Matching a wanted density within crystals of space group Cmc2_1

To find which of 11 crystals of space group Cmc2_1 reaches a density of 3.25 g/cm³ within 0.20 g/cm³, the candidates are calculated in turn with r2SCAN+rVV10 in the unnamed plane-wave code. For all candidates, the mean atomic mass is available before the search begins. The values are as follows.

| candidate | mean atomic mass (u) |
|---|---|
| NaGe2N3 | 35 |
| Hf3CoNiSi3 | 92 |
| Ga3AsN2 | 52 |
| NbAlO4 | 31 |
| Hf2GeN2O3 | 63 |
| GaInSeS2 | 66 |
| TaAlO4 | 45 |
| AlIn2N3 | 50 |
| ZnPbF4 | 58 |
| SrZnF4 | 38 |
| Si2N2O | 20 |

Earlier results for crystals of space group Cmc2_1 show that those with a higher mean atomic mass mostly have a higher density. The next candidate is chosen with this in mind.

The first calculation is for Hf3CoNiSi3. Its density comes out as 10.27 g/cm³.

Because the value is too high, the search turns to Si2N2O, which has a lower mean atomic mass (20 u). The calculation gives 2.83 g/cm³.

The last two results, joined by a straight line, meet the target at a mean atomic mass of about 24 u. Of the remaining crystals, NbAlO4 (31 u) is closest. It gives 4.31 g/cm³.

At this point the workflow stops. The rule used to choose candidates, together with the results gathered, places the wanted mean atomic mass between 20 u and 31 u. None of the candidates not yet computed has a value in that interval, so no further run is started. The nearest result was that of Si2N2O, 2.83 g/cm³.